Calculations with PBEsol in VASP are used to determine the biaxial strain in the (10-10) plane at which the mean nearest-neighbour distance of Al3Ga4InSb8 (R3m) comes to 2.6839 Å, within a tolerance of 0.0020 Å. The calculations, however, can only be carried out at -1.2, 0, +1.2 and +2.4 %, and at no other settings.

Starting at 0 %, we obtain 2.6638 Å. The result up to this point is too low. It is known that stretching a crystal usually moves its atoms apart, so the setting has to be shifted accordingly, and with +1.2 % the calculation gives 2.6778 Å. Since the value moved toward the target but fell short, we go on to +2.4 % and obtain 2.6838 Å. The result is close enough to the target value of 2.6839 Å to fall within the tolerance, and the search is complete after three runs.